For SnS2 (R-3m), the strain along [1-100] under uniaxial stress is varied until the uniaxial stress comes to 2.93 GPa within 0.30 GPa, with each run calculated by r2SCAN+D3(BJ) in VASP 6.6.1. We can run the calculations at -2.4, -1.2, +1.2 and +2.4 %, and at no other settings.

The first run, at +1.2 %, gives 1.45 GPa. So far the result is too low. It is known that more stretching needs more tensile stress. Following this, the search moves to +2.4 % and obtains 2.82 GPa. This lies within the tolerance, so the search ends here.